To locate the pressure at which BaSrPt2O6 (P-6m2) attains a lattice parameter c of 5.441 Å within 0.005 Å, we performed r2SCAN calculations in VASP 6.6.1 at several settings. Only the settings 0, 2.5, 5 and 7.5 GPa are admissible in the runs, which means that the search proceeds over these values alone.

At 7.5 GPa, the starting point of the search, the result is 5.407 Å. As the current result is too low and pressure usually shortens the lattice parameters, the search continues on the side this indicates, with 2.5 GPa. That run gives 5.475 Å. Fitting a straight line to the last two results suggests a setting of about 5.0 GPa. The run at 5 GPa, which is closest to this estimate, gives 5.439 Å. Since this falls inside the tolerance, the search ends, after three runs in total.